Goal: find, among 10 crystals of three elements, a crystal whose effective electron mass is within 0.1 mₑ of 2.5 mₑ. The effective electron mass of each candidate is calculated separately with PBE+SOC in SIESTA 5.4.2. The structures had been relaxed with PBE before these calculations. Earlier calculations give the band gap of each candidate, listed below.

```
candidate         structure  band gap (eV)
Zn4SeS3                 R3m          1.571
GaB3P4                P-43m          0.409
Be2Cd3S5                R3m          1.749
Al4Sb3As              P-43m          0.661
Cd4SeS3                 R3m          0.696
HgSO4                 F-43m          1.844
KScF4                 I-4m2          6.046
KAlF4                 I-4m2          6.364
AlGa3O6                  Cm          2.336
SiPbO3     cubic perovskite          1.159
```

For crystals of three elements, earlier results indicate that the effective electron mass is mostly larger where the band gap is larger. The choice of candidates follows this trend. First, Cd4SeS3 is calculated. Its effective electron mass is 0.1 mₑ. To bring the value up, KScF4 is chosen for its larger band gap of 6.046 eV. It yields 2.4 mₑ. This crystal fits the requirement within the tolerance, which completes the search after two runs.